The task is to find, among 13 crystals of three elements, one with a Debye temperature of 234.14 K ± 20.00 K. Candidates are calculated one after another with PBEsol in GPAW. For each candidate, the table lists the volume per atom obtained in earlier calculations.

| candidate | structure | volume per atom (Å³) |
|---|---|---|
| Sc3PbC | Pm-3m | 18.27 |
| Si2Ge3Sn | Cm | 23.63 |
| Al3SbAs2 | P3m1 | 24.94 |
| Cs4SnS4 | P-43m | 36.88 |
| HfSnTe4 | I-4 | 35.86 |
| ZrHfO4 | Cmmm | 12.59 |
| FeRu2Sn | Heusler | 14.53 |
| Zr3HfN4 | P4/mmm | 11.66 |
| Tl3IBr2 | P-6m2 | 36.66 |
| Ba4Se3O | Pm-3m | 32.66 |
| HfTiBr6 | Fm-3m | 34.72 |
| BaSnO3 | cubic perovskite | 14.02 |
| AlB2Sb3 | Imm2 | 21.10 |

In earlier results for crystals of three elements, those with a larger volume per atom mostly had a lower Debye temperature. This trend is used to decide which candidate to try next. Starting with FeRu2Sn, the calculated Debye temperature is 408.34 K. Since the value is too high, the next crystal should have a larger volume per atom. The choice is Al3SbAs2, at 24.94 Å³, and it yields 338.83 K. Because the last result exceeds the target, Ba4Se3O is taken next for its larger volume per atom of 32.66 Å³. Its result is 230.45 K. That is within the tolerance, so this is the crystal the search was meant to find.